## Matching a wanted longitudinal speed of sound among crystals that contain gold

Which of 11 crystals that contain gold has a longitudinal speed of sound of 2.62 km/s, within 0.06 km/s? To answer this, the candidates are calculated one at a time with PET-OMAD-S in UPET 0.3.1.

The mean atomic mass is already known for all candidates. It is given in the table below.

```
candidate   structure  mean atomic mass (u)
Nb3Au           Pm-3n                   119
Cu2AuSn          Ama2                   111
Mg2AgAuSb2      P-4m2                    99
NiAu2O4        I4_1/a                    74
Au6GeSn          Pmm2                   172
MgAlAu2      P6_3/mmc                   111
Ag4Au            R-3m                   126
GaAuBi2        P4/mmm                   171
AuPd2Te6        P-31m                   131
SrAu2Si2       I4/mmm                   108
Zn3Cu7Au2        P321                    86
```

Among crystals that contain gold, the mean atomic mass and the longitudinal speed of sound mostly move in opposite directions. So a higher mean atomic mass points to a lower longitudinal speed of sound. This guides the next choice.

1. The first calculation is for Cu2AuSn. Its longitudinal speed of sound is 3.52 km/s.
2. This lies above the target. A crystal with a higher mean atomic mass is tried next: GaAuBi2, at 171 u. The result is 2.62 km/s.

This crystal fits. Two runs were made in all.